Calculations with LDA+U in VASP are used to find a suitable share of W replaced by Mo for WO3 (P6/mmm). The target is a density of 4.9 g/cm³. The tolerance is 0.1 g/cm³. Calculations are restricted to the settings 0, 33.3, 66.7 and 100 %.

Run one uses 100 %. It yields 4.1 g/cm³.

The first run used the setting at one end of the range, and its value is too low. Only settings on one side of it remain. The next run uses 33.3 %. It gives 5.7 g/cm³.

Fitting a straight line to the last two runs gives an estimate of 67 %. The run is made at 66.7 %, the nearest available setting. The result is 4.9 g/cm³.

This meets the tolerance. The workflow ends the search.